Locating a chosen elastic constant C11 among crystals that contain carbon

Calculations with PET-OMat-S, carried out in UPET for one candidate after another, are used to find which of 17 crystals that contain carbon has an elastic constant C11 of 446 GPa within 10 GPa. Values of the formation energy, known from earlier calculations, are available for all candidates and are gathered below.

\begin{tabular}{lrr}
\hline
candidate & structure & formation energy (eV/atom) \\
\hline
Zr6AlSiC4 & P-6m2 & -0.834 \\
HfCr4C5 & R-3m & -0.030 \\
Zr3Hf2C5 & R-3m & -0.950 \\
TiTa5C6 & P-3m1 & -0.699 \\
HfNb4C2N3 & R3m & -0.938 \\
ZrRuC & P-62m & -0.311 \\
MoGe2C3 & P6\_3mc & 0.532 \\
Ti2MoSiC2 & P-6m2 & -0.674 \\
Ta4AlInC2 & P-6m2 & -0.485 \\
HfTi6C7 & R-3m & -0.864 \\
MgAu2C2 & P-3m1 & 1.171 \\
TiTaSiC & R3m & -0.594 \\
MgHfOs2C4 & P4mm & 0.345 \\
TiCrAlC & P6\_3mc & -0.479 \\
Ti5VC4 & P-3m1 & -0.669 \\
HfTa3C4 & Pm-3m & -0.748 \\
Ta2W3CN4 & P3m1 & -0.565 \\
\hline
\end{tabular}

Among crystals that contain carbon, a higher formation energy has mostly gone together with a lower elastic constant C11 in earlier results, and the search makes use of this.

The search starts with TiCrAlC. Its elastic constant C11 is 275 GPa. With the last value too low, Zr3Hf2C5 is taken next, as its formation energy (-0.950 eV/atom) is lower. The calculation yields 436 GPa. That matches the target of 446 GPa within the tolerance, so this is the crystal that was looked for.